### Locating a crystal of required elastic constant C12 among crystals of space group P31m

A crystal is sought among 11 crystals of space group P31m whose elastic constant C12 lies within 4 GPa of 54 GPa. The candidates are calculated in turn with PET-MAD-S 1.6, run in UPET 0.3.1.

Earlier calculations give the following values of volume per atom for the candidates.

| candidate | volume per atom (Å³) |
|---|---|
| TiMoC | 12.6 |
| Al5GaSb6 | 29.4 |
| Al5GaAs6 | 22.9 |
| Si2SnC | 17.2 |
| Al3Ga2InP6 | 21.2 |
| Mg3TeS2 | 25.9 |
| Al5GaN6 | 10.6 |
| AlGa3In2N6 | 12.5 |
| Ga6SbAs5 | 23.8 |
| Al5GaP6 | 20.5 |
| TiWN | 12.0 |

For crystals of space group P31m, earlier results suggest that a larger volume per atom usually comes with a lower elastic constant C12, so the choice follows that trend. For Mg3TeS2, chosen first, the result is 39 GPa. Since the value falls short of the target, we turn to a crystal with a smaller volume per atom, Ga6SbAs5 (23.8 Å³). Its result is 39 GPa. The last value is too low. Choosing a smaller volume per atom leads to Al3Ga2InP6, with a volume per atom of 21.2 Å³, which gives 53 GPa. With a result this close to 54 GPa, this crystal is the one looked for, and the search is complete.